A chosen formation energy sought among crystals of space group P312

The question was which of 9 crystals of space group P312 has a formation energy of -0.23 eV/atom, within 0.03 eV/atom. The formation energy was calculated with LDA in SIESTA, for one candidate at a time.

The table below gives the volume per atom for each candidate, as obtained in earlier calculations.

| candidate | volume per atom (Å³) |
|---|---|
| InAg5BiO6 | 14.3 |
| InAg5PO6 | 12.2 |
| TaAl10Fe | 14.6 |
| V6BiN2 | 13.2 |
| V6SbN2 | 12.8 |
| InAg5SbO6 | 13.7 |
| TaCrAl10 | 14.8 |
| V6PN2 | 11.3 |
| V6AsN2 | 11.8 |

Earlier results for crystals of space group P312 show that those with a larger volume per atom mostly have a higher formation energy, and this was used to guide the choice of candidates.

1. The search was started with TaCrAl10, which gave -0.14 eV/atom.
2. To bring the result down, TaAl10Fe was taken next, as its volume per atom of 14.6 Å³ is smaller. It gave -0.16 eV/atom.
3. Too high a result was obtained, and the next candidate, InAg5BiO6, was picked for its smaller volume per atom of 14.3 Å³. Its result is -0.82 eV/atom.

The search has been stopped without a match. From the results so far and the rule that guided the search, the wanted crystal should have a volume per atom between 14.3 Å³ and 14.6 Å³, but none of the untried candidates falls in that range. The closest result was that of TaAl10Fe, with -0.16 eV/atom.